We want to find the pressure at which the volume per atom of Pt2SiGe (P4/mmm) reaches 15.0 Å³, within 0.1 Å³. To answer this, we run PBE calculations in VASP. Calculations can be run only at the settings 0, 2, 4 and 8 GPa.

Our starting point is 2 GPa. There the result is 15.6 Å³. The result is too high. Physics helps with the next choice here: pressure lowers the volume per atom. Following this, we move to 8 GPa, which gives 15.0 Å³. The result is within the tolerance of the target value, so no further runs are needed. In total the search took two runs.